# Searching films with (100) faces for a target electron affinity

Among 9 films with (100) faces, the workflow searches for one with an electron affinity of 3.82 eV within 0.05 eV. The electron affinity is obtained from rev-vdW-DF2 calculations in CP2K, one candidate at a time. Before these calculations, the structures had been relaxed with a different method, PBE. Before the search begins, the band gap of each candidate is taken from earlier calculations and listed in the table that follows.

| candidate | crystal structure | film | band gap (eV) |
|---|---|---|---|
| BaClF(100) | P4/nmm | 11.1 Å | 4.72 |
| Si2Ge3Sn(100) | Pmn2_1 | 8.2 Å, H-capped | 1.23 |
| Sr2ZrSnO6(100) | P4/mbm | 5.8 Å | 2.60 |
| Al2O3(100) | C2/m | 11.6 Å | 4.35 |
| Al2InP3(100) | Cmc2_1 | 12.0 Å | 1.80 |
| Al2In3Sb3As2(100) | Imm2 | 8.9 Å | 0.74 |
| YSc4N5(100) | C2/m | 14.1 Å | 0.29 |
| TlBiSeS(100) | C2/m | 22.6 Å | 0.63 |
| Si2Ge2SnC(100) | Imm2 | 3.8 Å | 0.85 |

Earlier results for films with (100) faces show that those with a larger band gap mostly have a smaller electron affinity. The next candidate is chosen with this in mind.

1. The search begins with TlBiSeS(100), which gives 3.72 eV.
2. The last result falls short of the target, so YSc4N5(100) is calculated next, with a smaller band gap of 0.29 eV. It gives 3.82 eV.

The search is complete after two runs, because this crystal matches the target within the tolerance.